The question is at which strain along [111] under uniaxial stress the volume per atom of TiAlMo6 (Pm-3) reaches 15.741 Å³, within 0.010 Å³. Calculations with PBE in VASP answer it. Runs are available only at the following settings: -3, -1.5, 0, +1.5 and +3 %.

At 0 % the result is 15.663 Å³.

The value so far is too low. It is known that stretching a crystal usually gives it more volume. The next setting is chosen on the side this points to. That setting is +3 %. It gives 15.810 Å³.

Drawing a straight line through the last two results gives about +1.6 %. The closest setting available is +1.5 %. It yields 15.735 Å³.

This lies within the tolerance, and the search ends.